We look for the share of Zn replaced by Cd that gives ZnTe (zinc blende) a maximum gap near the Fermi level of 1.192 eV, within 0.004 eV. Each run is a PBEsol calculation in the unnamed plane-wave code. Only the settings 0, 3.7, 6.25 and 12.5 % can be used for the runs.

The search starts at 12.5 %, with a result of 1.081 eV. The result of the first run, at an end setting, is too low. This leaves settings on one side only. So 6.25 % is the next choice. It gives 1.183 eV. That was the right direction, but we are not there yet. Next we run at 0 %. It gives 1.238 eV. The target lies between the results at 0 % and 6.25 %. So we try 3.7 %, which lies between them. The result is 1.193 eV. That meets the target of 1.192 eV. No more runs are needed. If we interpolate between the runs, we get exactly 1.192 eV at about 3.96 %.